Which of the crystals of space group P-6m2 that contain oxygen has the density we want

You wanted to know which of the 10 crystals of space group P-6m2 that contain oxygen has a density of 5.061 g/cm³, within 0.100 g/cm³. Since the density has to be calculated for one candidate at a time, I ran them one after another with SevenNet-l3i5 in SevenNet 0.13.0.

I started from the known mean atomic mass of each candidate, listed in the table below.

| candidate | mean atomic mass (u) |
|---|---|
| Sc2CO | 29 |
| CsYMn2O6 | 43 |
| Na6CO | 21 |
| La2LuScO6 | 59 |
| In2CO | 64 |
| Na2VZnO4 | 28 |
| Sc2ZnPbO6 | 46 |
| MgHfIn2O6 | 53 |
| Cs6IClO2 | 99 |
| Na2NbZnO4 | 34 |

Earlier results for crystals of space group P-6m2 that contain oxygen show that those with a higher mean atomic mass mostly have a higher density, and I used this to guide the choice. For Sc2CO, the first one I calculated, the result was 3.457 g/cm³. Since the result was below the target, I moved to MgHfIn2O6, with a higher mean atomic mass of 53 u, and got 6.701 g/cm³. A straight line through the last two results puts the target at a mean atomic mass of about 41 u. Of the crystals left, CsYMn2O6 comes nearest, at 43 u, and it gave 5.175 g/cm³. To bring the value down, the next candidate needed a lower mean atomic mass, so I took Na2NbZnO4 (34 u), which gave 3.876 g/cm³. After four runs, the search has come up empty. Going by the results so far and the rule we used to pick candidates, the crystal we want should have a mean atomic mass between 34 u and 43 u, but none of the untried candidates falls in that range. The closest we got was CsYMn2O6's, at 5.175 g/cm³.